We ask at which uniaxial strain along z the volume per atom of Re (hcp) reaches 14.47 Å³, within 0.03 Å³, and answer with PBEsol calculations in the unnamed code. Runs are available at -3, -2.5, -2, -1.5, -1, -0.5, 0, +0.5, +1, +1.5, +2, +2.5 and +3 % and at no other setting.

Our first run uses 0 % and returns 14.56 Å³.

With the value too high, the study turns to the side that the physics favours, because stretching a crystal usually gives it more volume. It runs −1.5 % and obtains 14.34 Å³.

The linear estimate from the last two runs points to about −0.61 %, so we run at −0.5 %, the closest available setting. It yields 14.49 Å³.

The value is close enough to the target, so the search concludes after three runs.